Among 8 crystals that contain indium, one was sought whose band gap came to 0.980 eV, to within 0.040 eV. The candidates were calculated one by one with PBEsol, using SIESTA. Before these calculations, the structures had been relaxed with a different method, PBE. For every candidate, the mean atomic mass had been known beforehand. The values are given below.

```
candidate	mean atomic mass (u)
AlInO3 (R3)	38.0
InCu3O2 (R-3m)	56.2
Ga2In3As2P3 (Imm2)	72.7
GaInAs2 (C2)	83.6
GaInB2N4 (P3m1)	32.8
Y2Sc4InN7 (R3m)	40.8
In2AgSn2Sb (P-6m2)	116.1
GaIn5As6 (Pm)	91.1
```

In choosing among the candidates, use was made of earlier results for crystals that contain indium: those with a higher mean atomic mass had mostly shown a smaller band gap. The first crystal calculated was Ga2In3As2P3. Its band gap came out at 0.174 eV. As the value was below the target, Y2Sc4InN7 was calculated next, having a lower mean atomic mass, 40.8 u. It gave 0.264 eV. The value lay below the target. The next candidate therefore had a lower mean atomic mass: GaInB2N4, with 32.8 u, which gave 0.987 eV. This crystal matched the target, and the search was complete after three runs.